In this example, the question is at which biaxial strain in the (001) plane the density of ScAl2 (cubic Laves) reaches 2.87 g/cm³, within 0.01 g/cm³. To answer it, we run calculations with PBEsol in the unnamed code. Before you choose, check which settings are available. The calculations exist only for 0, +1.5, +3 and +4.5 %.

At 0 %, the first run comes out at 3.08 g/cm³. So far the value is too high. Since stretching a crystal usually lowers its density, the next setting should lie on the side this points to, so we try +3 %. It gives 2.94 g/cm³. From the last two runs, a linear estimate puts the target at roughly +4.5 %. We take +4.5 %, the nearest available setting, and obtain 2.87 g/cm³. That is within the tolerance of the target, so the search is finished.